The aim is to find which of 15 crystals of four elements has a longitudinal speed of sound of 4.86 km/s, within 0.20 km/s. The longitudinal speed of sound is calculated with SevenNet-l3i5 in SevenNet, one candidate at a time. Earlier calculations give the mean nearest-neighbour distance of each candidate, as listed in the following table.

```
candidate           mean nearest-neighbour distance (Å)
BaSrZr2O6 (Fm-3m)                                2.2885
HfTi2WSi4 (Pmm2)                                 2.5983
Mg2AlGa3O8 (R-3m)                                1.9709
TiNiMo2Ge8 (Pm)                                  2.5760
Zr2TiSiO8 (Cmmm)                                 1.9049
Fe6Co2NiPt3 (Amm2)                               2.4824
Al3CoNiPt (P4mm)                                 2.5002
Zr2Hf3B4N (R3m)                                  2.3899
Ba2HfPbO6 (Fm-3m)                                2.2782
Ta2W2Si7Ge (Imm2)                                2.6588
Ga2In2SbN3 (P1)                                  2.1002
Zn2Cd2TeSe3 (Pmm2)                               2.5720
AlGa3In2N6 (P31m)                                1.9688
BaTaPO2 (P4/mmm)                                 2.3455
Mg2TiSiO6 (Cm)                                   1.7899
```

Earlier results for crystals of four elements indicate that the mean nearest-neighbour distance and the longitudinal speed of sound mostly move in opposite directions. Candidates with a larger mean nearest-neighbour distance are therefore expected to have a lower longitudinal speed of sound. The first candidate is BaTaPO2, whose longitudinal speed of sound comes out as 5.79 km/s. Since the result is above the target, a crystal with a larger mean nearest-neighbour distance is chosen next. This is Fe6Co2NiPt3, whose mean nearest-neighbour distance is 2.4824 Å, and its result is 4.81 km/s. This crystal meets the target of 4.86 km/s within the tolerance, and the search ends after two runs.